This search finds the strain along [100] under uniaxial stress for which TaSiGe (Fdd2) reaches a volume per atom of 15.29 Å³, with a tolerance of 0.01 Å³. Runs use PBEsol in GPAW 26.7.0. Only the following settings are available for runs: 0, +0.5, +1 and +1.5 %.

Run 1 is at 0 %: 15.19 Å³. Stretching a crystal usually gives it more volume. As the value is too low, +0.5 % is the next setting to try. It gives 15.24 Å³.

A straight-line estimate gives about +1.00 %. The nearest setting, +1 %, yields 15.28 Å³. This is close enough to 15.29 Å³. The search is complete.